The task is to find which of 9 crystals with the fluorite structure has a bulk modulus of 113.7 GPa, within 8.0 GPa. The bulk modulus is calculated for one candidate at a time with r2SCAN in the unnamed plane-wave code.

For each candidate, the formation energy is available from earlier work and is summarised here.

```
candidate  formation energy (eV/atom)
TiO2                           −3.048
SnO2                           −1.589
ZrO2                           −3.691
CoSi2                          −0.412
LaH2                           −0.739
LiGa2                           0.015
VO2                            −2.300
IrSn2                          −0.297
NiGe2                          −0.113
```

Among crystals with the fluorite structure, a higher formation energy has in earlier results mostly gone with a lower bulk modulus, and the selection is made accordingly.

1. First, CoSi2 was calculated, giving 198.2 GPa.
2. The result exceeds the target. The next candidate is therefore LiGa2, whose formation energy is higher at 0.015 eV/atom. Its result was 41.5 GPa.
3. The straight line through the two latest results met the target at a formation energy of about −0.182 eV/atom, and NiGe2, at −0.113 eV/atom, was the nearest candidate left. It gave 122.7 GPa.

After three runs, no crystal meeting the condition has been found. The results and the search rule together place the formation energy of the wanted crystal between −0.113 eV/atom and 0.015 eV/atom, a range that no remaining candidate occupies. Nearest to the target of 113.7 GPa was NiGe2, with 122.7 GPa.